The target was a maximum zone-centre phonon frequency without LO shift of 1093.6 cm⁻¹, within 4.0 cm⁻¹, for BN (wurtzite), to be reached by choosing the biaxial strain in the (0001) plane. The calculations were done with revPBE+D3 in SIESTA 5.4.2. The calculations could be set up only at the following settings: -2.4, -1.2, 0, +1.2 and +2.4 %.

The starting point was 0 %, where the value came out as 1125.9 cm⁻¹. The value exceeded the target, and one run alone gave no direction. A run at +2.4 % followed and gave 1095.3 cm⁻¹. The result matched the target of 1093.6 cm⁻¹ within the tolerance, and no further runs were made.